### Selecting a crystal from crystals with the zinc-blende structure by its elastic constant C44

We search 13 crystals with the zinc-blende structure for a crystal with an elastic constant C44 of 25.18 GPa, accepting deviations up to 3.00 GPa. Each candidate is calculated separately with RPBE in SIESTA 5.4.2. The following table lists the mean nearest-neighbour distance of each candidate, as known from earlier calculations.

| candidate | mean nearest-neighbour distance (Å) |
|---|---|
| MgSe | 2.637 |
| GeSn | 2.738 |
| SiC | 1.909 |
| ZrC | 2.216 |
| HgSe | 2.717 |
| CdS | 2.611 |
| ZnSe | 2.516 |
| HgTe | 2.879 |
| TiC | 2.061 |
| SnC | 2.232 |
| ZnTe | 2.707 |
| WC | 2.044 |
| MgTe | 2.856 |

The choice of candidate follows a trend seen in earlier results for crystals with the zinc-blende structure: where the mean nearest-neighbour distance is larger, the elastic constant C44 is mostly lower. The calculation for ZnSe, the first candidate, yields 37.64 GPa. The result is above the target, so we continue with CdS, a candidate with a larger mean nearest-neighbour distance (2.611 Å), and obtain 23.70 GPa. With this value inside the tolerance, the crystal sought has been found, and the search ends after two runs.